Runs with PBEsol in VASP 6.6.1 determine the biaxial strain in its plane at which ZrHfSe4 (single layer) has a mean nearest-neighbour distance of 2.679 Å, within 0.001 Å. Only the settings 0, +1, +2 and +3 % are available for this search.

The first run, at 0 %, gives 2.658 Å. So far the result is too low, and stretching a crystal usually moves its atoms apart. The next run therefore uses +2 % and yields 2.672 Å.

By a linear estimate from the last two runs, the target lies at about +3.0 %. At the nearest setting, +3 %, the result is 2.679 Å. With this result inside the tolerance, the search concludes after three runs.